Sought: the biaxial strain in the (001) plane at which the density of Al2GaP3 (Cc) reaches 3.01 g/cm³, within 0.01 g/cm³. This is answered by calculations with PET-MAD-S 1.6 in UPET. No settings other than -1.5, 0, +1.5 and +3 % are available for runs.

First, 0 % is tried, giving 2.93 g/cm³. The value so far is too low. Since stretching a crystal usually lowers its density, -1.5 % was run next. It gave 3.00 g/cm³. The target is reached within the tolerance, and the search is stopped.